**Which share of Na replaced by Li gives the wanted lattice parameter a for NaNbN2 (R-3m)**

To find the share of Na replaced by Li that gives NaNbN2 (R-3m) a lattice parameter a of 3.0652 Å (within 0.0020 Å), I ran VASP 6.6.1 with PBEsol at several settings. The calculations can only be done at 0, 25, 50, 75 and 100 %, so those are the values to pick from.

The first run, at 50 %, gave 3.0908 Å. The value was too high. With one point I didn't know the direction, so I tried 100 %. That gave 3.0659 Å. This lies within the tolerance of the target. The search took two runs.